At which thickness of a film with (110) faces does the electron affinity of CdO (zinc blende) reach 5.123 eV, within 0.020 eV? I answer this question with calculations using PBEsol in GPAW 26.7.0. The geometries come from an earlier relaxation with PBE. Calculations are available only at the following settings: 5.5, 7.3, 9.1 and 10.9 Å.

I started the search at 10.9 Å, where the value comes out as 5.285 eV.

I began at one end of the range of settings, and the result there was too high. All remaining candidates lie on the opposite side, so the second run uses 7.3 Å. It gives 5.109 eV. This lies within the tolerance of the target, so I end the search here, after two runs.